The task is to identify, from 15 crystals that contain beryllium, a crystal whose effective electron mass equals 0.24 mₑ within 0.02 mₑ. I proceed candidate by candidate, calculating the effective electron mass with PBEsol in VASP. For each candidate I already have the band gap from previous calculations, which the following table lists.

```
candidate       structure  band gap (eV)
Mg2BeCd4Se7           R3m            1.0
K4BeAs2              R-3m            0.9
Be4Se3O             P-43m            1.4
BeTeO4                I-4            2.7
La2BeAs2Te          P-6m2            1.1
BeSO4                 I-4            7.0
BeCd2HgS4            Pmm2            0.9
Mg2BeCdS4              Cm            2.5
ZnBeCdTe3            P3m1            1.2
Zn3Be2O5             Imm2            1.8
CsRbNa2Be2F8           P3            6.3
BeS           zinc blende            2.9
Be3CdSeS3            Amm2            1.4
ZnBe3Se2S2           P3m1            3.0
Be3HgSe2S2            R3m            0.4
```

Among crystals that contain beryllium, a larger band gap has mostly gone together with a larger effective electron mass in earlier results, and I let this guide my choice.

The first candidate is CsRbNa2Be2F8, with an effective electron mass of 0.58 mₑ. This is too high, so I turned to a crystal with a smaller band gap: ZnBe3Se2S2, whose band gap is 3.0 eV. It gives 0.49 mₑ. Since the value exceeds the target, the next candidate should have a smaller band gap. I chose Be3HgSe2S2 (0.4 eV) and obtained 0.18 mₑ. As the value is too low, I went on to K4BeAs2, whose band gap of 0.9 eV is larger. The calculation gives 0.26 mₑ. K4BeAs2 meets the target of 0.24 mₑ with 0.26 mₑ, after four runs.